**Screening crystals that contain indium by volume per atom**

The search covers 11 crystals that contain indium and seeks a volume per atom of 34.708 Å³, within 0.800 Å³, using MACE-MPA-0 in MACE 0.3.16 for one candidate after another. For every candidate, the mean atomic mass is already known and appears in the table.

| candidate | mean atomic mass (u) |
|---|---|
| Ga2In2BiP3 (Cm) | 83.9 |
| HfInN2 (P4/mmm) | 80.3 |
| Al4Ga2InAs6P (Cm) | 60.2 |
| AlIn3Sb4 (Pmm2) | 107.3 |
| Mg3InB (Pm-3m) | 39.7 |
| ErInNi4 (F-43m) | 86.1 |
| Ba10Al10InBi (Pmm2) | 89.4 |
| LuIn3O6 (Cm) | 61.5 |
| Li2InPt (F-43m) | 80.9 |
| Y3Al4InO12 (R3) | 34.1 |
| InRuF4 (P-43m) | 48.6 |

For crystals that contain indium, earlier results link a higher mean atomic mass to a larger volume per atom in most cases. The choice of the next candidate follows this trend.

Starting with LuIn3O6, the search obtains 13.782 Å³. Too low. A candidate with a higher mean atomic mass follows, namely AlIn3Sb4 at 107.3 u, and yields 34.390 Å³. This matches the target of 34.708 Å³, and the search ends after two runs.